### Searching crystals that contain sulfur for a wanted band gap

The target was a band gap of 0.673 eV, within 0.100 eV. The candidates were 14 crystals that contain sulfur. I calculated one at a time, with r2SCAN in VASP 6.6.1. Each candidate's mean atomic mass was already available:

```
candidate       structure  mean atomic mass (u)
Ag3PS4              I-42m                    60
Pt4Se3S             Pm-3m                   131
MgCd2S3              Imm2                    58
ZnCd8Hg3Se10S2         P1                   101
PdS              P4_2/mmc                    69
KNbS3                 R3m                    46
PbSnS2               Pmmm                    98
ScTlS2           P6_3/mmc                    78
Nb2Pd3S8             Pbam                    59
Mg3Se2S            Cmc2_1                    44
CdPb4Te4S             R3m                   148
LiCSN              P6_3mc                    16
Y2SbTe2S            P-3m1                    98
GaIn3S6                P1                    61
```

Among crystals that contain sulfur, a higher mean atomic mass mostly goes with a smaller band gap. That guides the choice here. Mg3Se2S came first, with a result of 3.567 eV. Too high. Next was Pt4Se3S, with a higher mean atomic mass of 131 u. The result was 0.000 eV. A linear estimate from the last two results points to a mean atomic mass near 115 u. The closest remaining candidate is ZnCd8Hg3Se10S2 (101 u). The result was 0.659 eV. That matches 0.673 eV within the tolerance. This is the one. It took three runs.